The task is to find, among 10 crystals that contain niobium, one whose formation energy equals -0.21 eV/atom within 0.03 eV/atom. Calculations with PET-OMat-S in UPET are done one candidate at a time. Earlier calculations give the mean nearest-neighbour distance for every candidate. The following table lists them.

```
candidate,structure,mean nearest-neighbour distance (Å)
TiNb5AlRu7,Amm2,2.664
Ta2Nb3C5,C2/m,2.229
TaNbRe2,C2/m,2.760
TaNb3N4,C2,2.235
TiNb5,P2/m,2.826
Nb2SiN3,P-3m1,2.074
Ti2NbVSi4,Pmm2,2.563
TaNb5C5,Cm,2.156
Nb4BP2N,P-6m2,2.339
TaNbS5,Amm2,2.391
```

For crystals that contain niobium, earlier results indicate that the mean nearest-neighbour distance and the formation energy tend to rise together. This informs which candidate to try. We begin with TaNbS5. The result is -0.60 eV/atom. Too low. We move to a larger mean nearest-neighbour distance and select TiNb5AlRu7, with 2.664 Å. There the value is -0.36 eV/atom. This is too low. The next candidate should have a larger mean nearest-neighbour distance. We take TaNbRe2, with a mean nearest-neighbour distance of 2.760 Å. It gives -0.17 eV/atom. The search ends here without a match. The results so far, together with the rule that guided the search, place the wanted crystal at a mean nearest-neighbour distance between 2.664 Å and 2.760 Å. None of the untried candidates lies in that range. The closest result was that of TaNbRe2, at -0.17 eV/atom.